The aim is to identify which of 9 crystals that contain copper has a maximum zone-centre phonon frequency without LO shift of 409 cm⁻¹ within 10 cm⁻¹. Candidates are calculated one after another with HSE06 in the unnamed code. The following table lists the mean nearest-neighbour distance of every candidate, as known from earlier calculations.

```
candidate           mean nearest-neighbour distance (Å)
AlGaCu2S4 (I-4)                                  2.2842
Al2CuRh3 (P4/mmm)                                2.5316
Cu4AgSn (C2)                                     2.6313
La2CdCu (P4/mmm)                                 3.2431
CdCuAgSiS4 (I-4)                                 2.2688
SrCuSeF (P4/nmm)                                 2.5061
SrCuAuGe2 (I-4m2)                                2.7028
Al2CuAsSe2 (I-4m2)                               2.4331
BeCu3Te4 (P-43m)                                 2.4518
```

Among crystals that contain copper, earlier results show that the maximum zone-centre phonon frequency without LO shift is mostly lower where the mean nearest-neighbour distance is larger. The candidates are chosen with this in mind.

For Cu4AgSn, the first candidate, the calculated maximum zone-centre phonon frequency without LO shift is 200 cm⁻¹. A smaller mean nearest-neighbour distance is sought in the next candidate because the last result lies below the target. This leads to CdCuAgSiS4, with 2.2688 Å, which gives 511 cm⁻¹. Drawing a straight line through the last two points, the target should sit near a mean nearest-neighbour distance of 2.3877 Å. Al2CuAsSe2 is nearest among those left, with 2.4331 Å, and comes out at 410 cm⁻¹. The search ends here, since this crystal reaches the target of 409 cm⁻¹ within the tolerance after three runs.